To find the strain along [1-100] under uniaxial stress at which the minimum direct gap of InSe (P6_3/mmc) comes to 1.708 eV (within 0.010 eV), I did a series of DD-r2SCANH calculations with VASP 6.6.1. Before these calculations, I relaxed the structures with HSE06+D3. For the setting itself, the options are limited to -1, 0, +1 and +2 %.

Starting at 0 %, the calculation gave 1.646 eV.

It came out too low. To find out which way to go, I ran +1 % as well and got 1.558 eV.

The last two runs, joined by a straight line, point to roughly −0.7 %. I used −1 %, the closest available, and it gave 1.714 eV.

This lands close enough to the target of 1.708 eV, and the search ended after three runs.

For reference, here are all of these runs in a table, in the order they were done.

```json
[
  {"strain (%)": 0, "minimum direct gap (eV)": 1.646},
  {"strain (%)": 1, "minimum direct gap (eV)": 1.558},
  {"strain (%)": -1, "minimum direct gap (eV)": 1.714}
]
```